I am looking for a crystal among 13 crystals that contain gallium whose minimum direct gap is 1.826 eV, give or take 0.100 eV. Each candidate is calculated separately with LDA in CP2K 2026.2. The crystal structures were relaxed beforehand with r2SCAN.

I start from the mean atomic mass, which is available for all candidates:

```
candidate            mean atomic mass (u)
GaCuO2 (R-3m)                       41.32
GaIn5P6 (P-4m2)                     69.14
Y2Sc2Ga2InN7 (Imm2)                 44.29
Y3Al3Ga2N8 (Pm)                     37.45
ScGaIn2N4 (C2/m)                    50.04
LaGaO3 (R-3c)                       51.33
Al2Ga3As5 (Imm2)                    63.77
Al3Ga2Sb5 (R3m)                     82.92
Al3Ga2InN6 (Cm)                     34.94
YScGa4N6 (Cm)                       41.40
Ga5As3P2 (Imm2)                     63.53
GaBO3 (R-3c)                        25.71
Al3Ga2P5 (R3m)                      37.53
```

Earlier results for crystals that contain gallium show that those with a higher mean atomic mass mostly have a smaller minimum direct gap. This relation guides the choice among the candidates. The first candidate is Al2Ga3As5, with a minimum direct gap of 0.837 eV. That is too low, so the next candidate should have a lower mean atomic mass. I chose ScGaIn2N4, whose mean atomic mass is 50.04 u. It gives 1.191 eV. Since the result is below the target, I picked a crystal with a lower mean atomic mass: GaCuO2, at 41.32 u. It gives 1.697 eV. Linear estimate from the last two results: a mean atomic mass of about 39.10 u. Nearest remaining candidate: Al3Ga2P5, with 37.53 u. Result: 1.787 eV. This crystal meets the criterion, so I stopped after four runs.